Using r2SCAN in VASP 6.6.1, we calculate the density of 11 crystals of two elements one by one until a value of 3.8 g/cm³, within 0.2 g/cm³, is found.

As a guide, the following table lists the known mean atomic mass of each candidate.

| candidate | structure | mean atomic mass (u) |
|---|---|---|
| SnO2 | I4_1/amd | 50.2 |
| Cd2O3 | P-3m1 | 54.6 |
| Si2Ge | antifluorite | 42.9 |
| PbS | NiAs type | 119.6 |
| NbBr3 | P4/mmm | 83.2 |
| TiO3 | Cu3Au type | 24.0 |
| NaCl | rock salt | 29.2 |
| Ca3Pb | Cu3Au type | 81.9 |
| SnSe | CsCl type | 98.8 |
| Ta2C | R-3m | 124.6 |
| CaTi | CsCl type | 44.0 |

Earlier results for crystals of two elements show that those with a higher mean atomic mass mostly have a higher density. We use this to guide the choice among the candidates.

1. Our first calculation is for PbS, and the result is 7.4 g/cm³.
2. This is too high, so the next candidate should have a lower mean atomic mass. We take Ca3Pb, with a mean atomic mass of 81.9 u, and obtain 4.2 g/cm³.
3. Too high. Following the rule of thumb, we move to a lower mean atomic mass and calculate Cd2O3 (54.6 u), which gives 7.0 g/cm³.
4. With Cd2O3 the value moves away from the target, which shows that the mean atomic mass is not the only factor. We carry on with the search. To bring the value down, the next candidate is NaCl, with a lower mean atomic mass, namely 29.2 u. Its result is 2.2 g/cm³.
5. If the value changed linearly with the mean atomic mass, the target would lie at about 37.7 u. Of the candidates still open, Si2Ge (42.9 u) is the closest, and it gives 3.8 g/cm³.

The result agrees with the target within the tolerance, so the search ends with this crystal.